Target: an effective hole mass of 0.62 mₑ, within 0.07 mₑ, among 11 crystals of four elements. Method: PBE+D3(BJ) in Quantum ESPRESSO, one candidate per run.

For each candidate, the table lists the band gap obtained in earlier calculations.

\begin{tabular}{lr}
\hline
candidate & band gap (eV) \\
\hline
Al2B2PN3 (Pmm2) & 0.991 \\
InB5Sb3N3 (C2) & 0.449 \\
Cd2SbPS6 (Cm) & 1.276 \\
LiPH2O2 (C2/m) & 5.237 \\
Al2GaBN4 (Amm2) & 1.843 \\
ZnCdBr2Cl2 (Cm) & 3.073 \\
InBi3Se3S3 (R3m) & 0.456 \\
LiSbNF (R3m) & 1.383 \\
NaLiHgTe2 (P-4m2) & 0.394 \\
LiAsNF (R3m) & 1.452 \\
AgAsNF (R3m) & 0.816 \\
\hline
\end{tabular}

For crystals of four elements, earlier results suggest that the band gap and the effective hole mass mostly rise together. Candidates with a larger band gap are therefore expected to have a larger effective hole mass. The first candidate is LiSbNF, with an effective hole mass of 1.65 mₑ. Since the value is too high, the next crystal should have a smaller band gap. The choice is NaLiHgTe2, at 0.394 eV, and it yields 0.20 mₑ. Joining the last two results by a straight line gives a band gap of roughly 0.680 eV for the target. The nearest candidate left is AgAsNF (0.816 eV), and it gives 0.92 mₑ. From the last two points, a straight line suggests a band gap of about 0.640 eV. Among those left, InBi3Se3S3 is closest at 0.456 eV. Its result is 0.60 mₑ. That is within the tolerance, so this is the crystal the search was meant to find.